We seek the pressure at which MnCoS (half-Heusler) has a density of 6.11 g/cm³, to within 0.01 g/cm³, and we use PET-OMat-S in UPET to find it. The setting must come from the list 0, 1.5, 3 and 6 GPa, as these are the only values at which a run is possible.

We begin at 0 GPa and obtain 5.99 g/cm³. The value so far is too low. Since pressure raises the density, the next run moves to 1.5 GPa, which gives 6.05 g/cm³.

Drawing a straight line through the last two results, we expect the target at about 3.0 GPa. The nearest setting we can use is 3 GPa, which yields 6.11 g/cm³. With this value inside the tolerance, the search stops. It takes three runs in all.